Which of these 15 crystals that contain hafnium comes to a band gap of 2.906 eV within 0.100 eV? Candidates are taken one at a time, with revPBE calculations in GPAW 26.7.0. The crystal structures had been relaxed beforehand with PBEsol.

The mean atomic mass is available for all the candidates, as follows.

| candidate | mean atomic mass (u) |
|---|---|
| Hf3Si2GeN8 (Pm) | 55 |
| HfRuMoN3 (I4mm) | 70 |
| Hf2TaNbC4 (Imma) | 85 |
| Ba2HfTiSe6 (Fm-3m) | 97 |
| ZrHfPb2O6 (P4/mmm) | 78 |
| Ca2ZrHfO6 (P4/mmm) | 45 |
| ZrHfTiN3 (Imm2) | 60 |
| MgHfCu2O4 (P-3m1) | 49 |
| Ba2HfTiO6 (Fm-3m) | 60 |
| K2MgHfO4 (C2/m) | 43 |
| BaHfBi2O6 (R32) | 83 |
| HfNb4N5 (Immm) | 62 |
| HfTiO4 (P2/c) | 48 |
| Ba3HfTi2O9 (Amm2) | 55 |
| HfPtSi (Pnma) | 134 |

For crystals that contain hafnium, earlier data show a smaller band gap mostly accompanying a higher mean atomic mass. That trend informs which candidate comes next. We begin with HfNb4N5. Its band gap is calculated as 0.000 eV. The value falls short, so we pick K2MgHfO4, with a lower mean atomic mass of 43 u. Result: 3.909 eV. On a straight line through the last two results, the target would lie at a mean atomic mass of roughly 48 u. Among the remaining candidates HfTiO4 comes closest, with 48 u. It gives 2.950 eV. This crystal is the one sought, and the search ends.